The task is to find, among 16 crystals that contain gallium, one with a band gap of 1.09 eV to within 0.06 eV. Candidates are calculated one by one with LDA in GPAW 26.7.0. Structural relaxation had been carried out earlier with r2SCAN. The following table gives the known mean atomic mass of every candidate.

```
candidate,mean atomic mass (u)
Ga2SbAs2P (Imm2),73.67
Ga3Fe (P4_2/mnm),66.25
AlGaIn3As3P2 (Cm),72.79
GaAlSb2 (Cm),85.06
Al2Ga4As3P3 (Pm),54.21
Ga3In3As5P (Pmm2),79.93
GaIn4Sb4As (Cm),109.10
Ga2Se2S (Cm),65.89
LiGaPdF6 (P-31c),33.01
Ga2CoIr (P4/mmm),97.65
GaAlSb2 (P3m1),85.06
GaIn3Te2S4 (Cm),79.76
AlGa2In2Sb5 (C222),100.49
ZnGa4CdO8 (F-43m),41.76
GaInP2 (P-4m2),61.62
YGaInN3 (Imm2),52.58
```

Earlier results for crystals that contain gallium show that those with a higher mean atomic mass mostly have a smaller band gap. This guides the choice of candidate.

For Ga3In3As5P, the first candidate, the band gap comes out at 0.00 eV.

The result falls short of the target. The next candidate is therefore ZnGa4CdO8, whose mean atomic mass is lower at 41.76 u, and it yields 1.98 eV.

A straight line through the last two results puts the target at a mean atomic mass of about 58.92 u. Of the candidates left, GaInP2 comes nearest (61.62 u), and it gives 0.77 eV.

The straight line through the two most recent results meets the target at a mean atomic mass of about 56.37 u. Nearest of the rest is Al2Ga4As3P3, at 54.21 u, with a result of 1.09 eV.

That result is within the tolerance, and this crystal is therefore the one sought.